The aim was to find, among 12 crystals of space group R-3 that contain oxygen, a crystal whose minimum direct gap is 2.189 eV to within 0.100 eV. Each candidate was calculated separately using PBEsol in GPAW 26.7.0. Before these calculations, the structures were relaxed with a different method, PBE. For guidance, the table gives the known mean atomic mass of every candidate.

| candidate | mean atomic mass (u) |
|---|---|
| Tl6WO6 | 116 |
| Li2NbBiO6 | 41 |
| SiPbB2O6 | 35 |
| HfMnO3 | 56 |
| ZnSiO3 | 28 |
| Li2TaNbO6 | 38 |
| Li8HfO6 | 22 |
| Na2TaNbO6 | 42 |
| CaPtB2O6 | 35 |
| MoSnH2O6 | 31 |
| MgTiO3 | 24 |
| Li2NbSbO6 | 32 |

Earlier results for crystals of space group R-3 that contain oxygen show that those with a higher mean atomic mass mostly have a smaller minimum direct gap, and this is used to guide the choice of candidates.

The calculation for Tl6WO6, the first candidate, gives 1.734 eV.

That is too low, so the next candidate should have a lower mean atomic mass: Na2TaNbO6, at 42 u. It gave 2.211 eV.

That matches the target of 2.189 eV, so this crystal is the one looked for.